The task is to identify which of 12 crystals that contain antimony has a minimum direct gap of 1.729 eV, within 0.040 eV. The minimum direct gap is calculated with mBJ in VASP 6.6.1, one candidate at a time. Structural relaxation was carried out beforehand with a different method, PBEsol.

For all candidates, the mean atomic mass is available in advance, as shown below.

```
candidate       structure  mean atomic mass (u)
AlGaSbP              Pmm2                    62
K3Sb             P6_3/mmc                    60
BiSbTe3                Cc                   143
Sc2Sb2Te5Se            Cm                   105
LuPdSb       half-Heusler                   134
Ga2In2SbP3           Cmm2                    73
Al2SbAs                Cm                    63
AlCdSbS4              I-4                    56
Al3GaSb4            P-43m                    80
Al2GaSb3             Imm2                    81
GaInSb2             P-4m2                   107
Ga3Sb2As            I-4m2                    88
```

For crystals that contain antimony, earlier results indicate that the minimum direct gap is mostly smaller where the mean atomic mass is higher. This trend is used to choose the next candidate. Starting with BiSbTe3, one obtains a minimum direct gap of 0.654 eV. As the result falls short of the target, the next candidate should have a lower mean atomic mass. Ga2In2SbP3, at 73 u, is chosen and yields 0.828 eV. Since the result is too low, the search moves to a lower mean atomic mass. The candidate AlCdSbS4, whose mean atomic mass is 56 u, gives 1.877 eV. According to a linear estimate based on the last two results, the target corresponds to a mean atomic mass of about 58 u. K3Sb, at 60 u, is the closest candidate remaining and gives 1.749 eV. Accordingly, this is the crystal sought, and the search is concluded.